# Search among crystals of space group P-43m for a target effective electron mass

Which of 11 crystals of space group P-43m has an effective electron mass of 0.364 mₑ, within 0.030 mₑ? The effective electron mass is calculated one candidate at a time with PBE in VASP. The following table gives the band gap of every candidate. The values come from earlier calculations.

| candidate | band gap (eV) |
|---|---|
| Ag3AuCl4 | 0.73 |
| ZnCd3Se4 | 0.60 |
| Zr4Co4BiSb3 | 1.02 |
| Ga4AsP3 | 1.16 |
| Li4InAg3S4 | 1.03 |
| Cd4TeS3 | 0.66 |
| Zn4TeSe3 | 0.94 |
| ZnCd3S4 | 1.20 |
| ZnCd3Te4 | 0.65 |
| MgCd3O4 | 0.46 |
| Na3CaYSe4 | 2.48 |

Earlier results for crystals of space group P-43m show that those with a larger band gap mostly have a larger effective electron mass. This guides the choice. The first candidate is Cd4TeS3. Its effective electron mass comes out at 0.086 mₑ. Too low. Next is Zn4TeSe3, whose band gap is larger at 0.94 eV. The result is 0.083 mₑ. For Zn4TeSe3, the value moved the wrong way. The band gap is therefore not the only factor. The search goes on. To bring the value up, a crystal with a larger band gap is chosen. This is ZnCd3S4 (1.20 eV), which gives 0.129 mₑ. This is too low. A crystal with a larger band gap is next: Na3CaYSe4, with 2.48 eV. It gives 0.381 mₑ. This crystal matches the target. No further candidates are needed.